The aim is a volume per atom of 16.577 Å³ (tolerance 0.040 Å³) for CoAg3 (P-6m2), to be reached by varying the biaxial strain in the (0001) plane. Calculations use PBE in GPAW. No setting other than -2, -1, 0, +1 and +2 % can be sampled.

We start at +1 % and obtain 16.392 Å³.

+2 % is chosen next because the value is too low and stretching a crystal usually gives it more volume. This run gives 16.569 Å³. This lies within the tolerance, and the search ends after two runs.